This study searches 9 crystals that contain silver for an elastic constant C33 of 107.8 GPa within 5.0 GPa. Each candidate is evaluated in turn with PET-OMat-S as implemented in UPET.

The table below gives the volume per atom of each candidate, taken from previous calculations.

| candidate | structure | volume per atom (Å³) |
|---|---|---|
| Al3CoAg | P3m1 | 15.6 |
| Al3CoAgPt | P4mm | 14.3 |
| CeAg2As2 | P-3m1 | 22.3 |
| Ca2AgAuP2 | P-6m2 | 21.2 |
| In2AgAuSn2 | P-6m2 | 24.3 |
| Li4InAgSn2 | R-3m | 18.6 |
| Ti2Cu2Ag | R3m | 15.2 |
| Cu2AgPt | R-3m | 14.4 |
| Al7Ag | P-6m2 | 16.6 |

Earlier results for crystals that contain silver indicate that those with a larger volume per atom mostly have a lower elastic constant C33, and this trend guides the choice of candidates. We begin with Ti2Cu2Ag, for which the elastic constant C33 is 184.4 GPa. As this exceeds the target, a crystal with a larger volume per atom is chosen next: Ca2AgAuP2, with 21.2 Å³, which gives 81.5 GPa. A linear estimate from the last two results suggests that the target corresponds to a volume per atom near 19.7 Å³. The nearest remaining candidate is Li4InAgSn2, with 18.6 Å³, which yields 83.1 GPa. Since the result lies below the target, the next candidate should have a smaller volume per atom. The choice is Al7Ag (16.6 Å³), giving 109.1 GPa. This crystal therefore meets the criterion of 107.8 GPa, and the search concludes after four runs.